The task is to find the pressure at which TiRu (CsCl type) has a maximum zone-centre phonon frequency without LO shift of 237 cm⁻¹. A result within 1 cm⁻¹ counts. We use LDA in VASP. Runs are possible at 0, 1.5, 3 and 4.5 GPa, and at no other setting.

Run one, at 0 GPa, gives 233 cm⁻¹. The first run sat at the edge of the available settings. Its result was too low, so every remaining candidate lies on one side. We try 3 GPa and get 240 cm⁻¹.

Draw a straight line through the last two runs. It reaches the target at about 1.7 GPa. The nearest available setting is 1.5 GPa. It gives 237 cm⁻¹. This is close enough to the target of 237 cm⁻¹. We stop here.